**Locating the biaxial strain in the (001) plane at which ZnTe (zinc blende) attains a given density**

The biaxial strain in the (001) plane at which the density of ZnTe (zinc blende) attains 5.63 g/cm³, within 0.01 g/cm³, was located by means of SCAN calculations in GPAW 26.7.0. Runs are available at 0, +0.75, +1.5 and +2.25 % and at no other settings.

We began at 0 %, which yielded 5.74 g/cm³. The next setting, +1.5 %, was selected on physical grounds: the value so far was too high, and stretching a crystal usually lowers its density. This run gave 5.66 g/cm³.

The last two results, joined by a straight line, point to about +2.06 %. A calculation at the nearest available setting, +2.25 %, gave 5.63 g/cm³. With this value inside the tolerance, the search was concluded.